**The density of crystals that contain iron: locating a crystal with a wanted value**

The question is which of 8 crystals that contain iron has a density of 14.984 g/cm³, within 0.300 g/cm³. It is answered by calculating the density of the candidates one by one, with PBE in VASP 6.6.1.

The table below gives the known mean atomic mass of all candidates.

```
candidate,mean atomic mass (u)
Hf3NbFe8 (P3m1),90
Fe3Ni2AgPt6 (C2/m),130
Fe3Co (P4/mmm),57
TaFeSn2O6 (P4/mmm),57
FeSbAsS (P4/nmm),71
MnFeW4B4 (P4/m),89
MnFeNi3Pt3 (P-4m2),109
Fe3Co (Cu3Au type),57
```

In earlier results for crystals that contain iron, crystals with a higher mean atomic mass mostly showed a higher density. Candidates are therefore picked with this trend in mind.

1. The first candidate is FeSbAsS, for which a density of 5.836 g/cm³ is obtained.
2. The result lies below the target. For this reason Fe3Ni2AgPt6 is taken next, as its mean atomic mass is higher (130 u). A value of 15.114 g/cm³ is obtained.

The target, 14.984 g/cm³, is met within the tolerance, so the search ends with this crystal after two runs.